The aim is to find the pressure at which the lattice parameter a of LiInO (C2/m) equals 6.2689 Å, within a tolerance of 0.0200 Å. The calculations use PET-OMat-S in UPET. The set of settings at which calculations were possible is limited to 0, 2, 4 and 8 GPa.

The starting point is 2 GPa, for which the calculation returns 6.3755 Å.
The search has so far produced a value that is too high. As pressure usually shortens the lattice parameters, the next run is made at 4 GPa, which returns 6.2790 Å.
This value meets the target of 6.2689 Å within the tolerance, so no further runs are required.